We search 12 crystals of space group I4/mcm for a minimum direct gap of 0.892 eV within 0.200 eV, running r2SCAN in VASP for one candidate after another. Before these calculations, all structures had been relaxed with PBEsol. Known values of the mean atomic mass for the candidates:

\begin{tabular}{lr}
\hline
candidate & mean atomic mass (u) \\
\hline
LiHF2 & 11 \\
AlInO3 & 38 \\
AlBiO3 & 57 \\
NaGaTe2 & 87 \\
YAlO3 & 33 \\
LaAlO3 & 43 \\
NaAlTe2 & 76 \\
SrSnO3 & 51 \\
Rb3ZnCl5 & 55 \\
ScInO3 & 42 \\
ZnPbTe2 & 132 \\
BaHfS3 & 82 \\
\hline
\end{tabular}

In earlier results for crystals of space group I4/mcm, the minimum direct gap is mostly smaller where the mean atomic mass is higher. The search relies on this within these crystals.

The search begins with YAlO3, whose minimum direct gap is 4.258 eV. The result is above the target. We move to a higher mean atomic mass and try NaAlTe2 (76 u), which gives 1.691 eV. Joining the last two results by a straight line gives a mean atomic mass of about 89 u. NaGaTe2, with 87 u, is nearest among those left and yields 0.540 eV. A straight line through the last two results puts the target at a mean atomic mass of about 84 u. Of the remaining candidates, BaHfS3 comes nearest (82 u) and gives 1.622 eV. No untried candidate has a mean atomic mass between 82 u and 87 u, which is where the results and the search rule place the wanted crystal. The search therefore stops after four runs. Of all results, the one for NaGaTe2 came closest, at 0.540 eV.